The surface energy of films with (001) faces that contain gold and the search for a target value

Among 10 films with (001) faces that contain gold, a crystal with a surface energy of 1.1 J/m² is sought, with a tolerance of 0.1 J/m². Each candidate is calculated in turn, using PBEsol in GPAW.

The table below lists the mean nearest-neighbour distance for each candidate. The values come from earlier calculations.

| candidate | crystal structure | film | mean nearest-neighbour distance (Å) |
|---|---|---|---|
| MnAu2(001) | I4/mmm | 4.3 Å | 2.77 |
| AgAu4(001) | C2/m | 12.3 Å | 2.82 |
| AlAu2(001) | I4/mmm | 13.1 Å | 2.73 |
| GaAu(001) | Pnma | 9.5 Å | 2.61 |
| AuSn2(001) | I4/mmm | 12.9 Å | 2.97 |
| CuAuSn(001) | I4/mmm | 19.2 Å | 2.70 |
| Cu3Au2(001) | C2/m | 16.7 Å | 2.56 |
| AgAu2Sn(001) | Cmcm | 7.4 Å | 2.87 |
| AuSn4(001) | Ccce | 9.7 Å | 2.78 |
| AlAu(001) | Pnma | 6.3 Å | 2.56 |

Earlier results for films with (001) faces that contain gold point to a relation between mean nearest-neighbour distance and surface energy. A larger mean nearest-neighbour distance mostly comes with a lower surface energy. The search is guided by this relation.

The first candidate is AlAu2(001). Its surface energy comes out as 1.4 J/m². Since the result is too high, AgAu4(001) is chosen next for its larger mean nearest-neighbour distance of 2.82 Å. It yields 1.2 J/m². This value is within the tolerance. The search thus ends after two runs with this crystal.